# Notes on biaxial strain in the (0001) plane and the target band gap of ZnGeO3 (R-3)

Goal for ZnGeO3 (R-3): find the biaxial strain in the (0001) plane that gives a band gap of 2.79 eV, to within 0.04 eV. Runs are done in FLEUR at the PBEsol level. Structures used here were first relaxed at the r2SCAN level. We can set up runs at -2.4, -1.2, 0, +1.2 and +2.4 % and at no other setting.

First run at 0 %: 2.47 eV. Too low so far, and one run does not show which way to go. A second run at +2.4 % gives 2.06 eV.

Straight-line estimate: -1.9 %. The run at -2.4 %, nearest to it, yields 2.77 eV. Target reached, and the search ends after three runs.